This section determines the strain along a shortest lattice vector under uniaxial stress at which W2MoS6 (single layer) has a band gap of 1.858 eV, within 0.020 eV, using PBEsol in GPAW. Only the following settings are available for the runs: 0, +1.2, +2.4 and +4.8 %.

The search begins at +4.8 %, which gives 1.483 eV. A value that is too low, from a first run at an extreme setting, leaves settings on one side only. Next in line was +1.2 %, which gave 1.788 eV. The last two runs, joined by a straight line, point to about +0.4 %. Taking the nearest setting, 0 %, gives 1.847 eV. This lies within the tolerance, and the search ends here.